### A target maximum zone-centre phonon frequency without LO shift among crystals of the NiAs type

Here are 13 crystals of the NiAs type. We want one whose maximum zone-centre phonon frequency without LO shift comes to 627 cm⁻¹, within 10 cm⁻¹. Candidates are calculated one after another with CHGNet 0.3.0 in the chgnet package.

For each candidate, the volume per atom comes from earlier calculations. They are listed below.

```
candidate  volume per atom (Å³)
PdBi                     23.220
CuSn                     19.415
CoSn                     16.933
ZrN                      12.228
AuSn                     24.014
IrSn                     20.006
SiC                       8.414
NiAs                     14.370
MnS                      17.177
NbS                      15.814
NiS                      13.294
FeS                      12.081
RhSn                     19.573
```

Among crystals of the NiAs type, a larger volume per atom usually goes with a lower maximum zone-centre phonon frequency without LO shift. The search uses this as a guide.

We start with IrSn. The calculation gives 128 cm⁻¹.

This is below the target. A candidate with a smaller volume per atom should help, and SiC has one, at 8.414 Å³. Its result is 632 cm⁻¹.

This crystal matches 627 cm⁻¹ closely enough. The search is over.